**Dependence of the minimum direct gap of AlBiO3 (R3c) on shear strain between [0001] and [1-100]**

This search addresses the shear strain between [0001] and [1-100] at which AlBiO3 (R3c) attains a minimum direct gap of 2.63 eV (tolerance 0.01 eV), using SIESTA at the PBE+SOC level. Prior to these calculations, all structures were relaxed with PBE. The search was confined to the discrete settings 0, +1.8, +3.6 and +5.4 %.

At 0 %, a value of 2.70 eV is obtained. The value from the first run at an extreme setting was found to be too high, which left settings on one side only. +1.8 % was taken next and gave 2.66 eV. A straight line through the last two runs reaches the target at about +3.2 %. The nearest available setting, +3.6 %, gives 2.63 eV. This result is within the tolerance, so the search was concluded.